The task is to find, among 11 films with (110) faces that contain nitrogen, a crystal with an ionisation energy of 2.9 eV, within 0.1 eV. Candidates are calculated one after another with PBEsol in VASP 6.6.1. The following table gives the mean nearest-neighbour distance of the candidates, as obtained in earlier calculations.

```
candidate        crystal structure                     film  mean nearest-neighbour distance (Å)
Mg2Si3GeN6(110)                  –  10 Å, Ge at the surface                               1.7917
YSc2N3(110)                 I4/mmm                    4.6 Å                               2.1552
Si4SbN3O2(110)                   –   9 Å, Sb at the surface                               1.7518
MgSiN2(110)                  I-42d                    9.8 Å                               1.7992
GdN(110)                 rock salt                    7.0 Å                               2.2363
GaAlN2(110)                 P4/mmm                    8.3 Å                               2.0425
InAlN2(110)                  I-42d                    5.0 Å                               1.8887
Sc3AlInN5(110)                I4mm                    4.5 Å                               2.0842
YScN2(110)                  P4/mmm                    4.7 Å                               2.1770
ScAlIn2N4(110)                   –   9 Å, Al at the surface                               2.1586
BaLi4N2(110)              I4_1/amd                    6.8 Å                               2.0324
```

In earlier results for films with (110) faces that contain nitrogen, the mean nearest-neighbour distance and the ionisation energy mostly move in opposite directions: a larger mean nearest-neighbour distance goes with a lower ionisation energy. This is used to select the next candidate.

We begin with GaAlN2(110), which gives 4.4 eV. This is too high, so a crystal with a larger mean nearest-neighbour distance is chosen next: GdN(110), with a mean nearest-neighbour distance of 2.2363 Å. It gives 2.2 eV. A linear estimate from the last two results suggests a mean nearest-neighbour distance of about 2.1746 Å. The closest remaining candidate is YScN2(110), at 2.1770 Å, which yields 2.8 eV. With this value the target of 2.9 eV is met within the tolerance, and this crystal is taken as the one sought.